We ask at which strain along [001] under uniaxial stress the minimum direct gap of BaTiO3 (P4mm) reaches 3.86 eV, within 0.01 eV, and answer with HSE06 calculations in Quantum ESPRESSO. Before these calculations, we relax the crystal structures with PBE. We restrict the search to -0.5, 0, +0.5 and +1 %, since these are the only settings at which a run is possible.

We start with 0 % and obtain 3.80 eV.

The result is below the target. To find the direction, we run at +1 % as well, and obtain 3.86 eV. With this value inside the tolerance, the search is complete after two runs.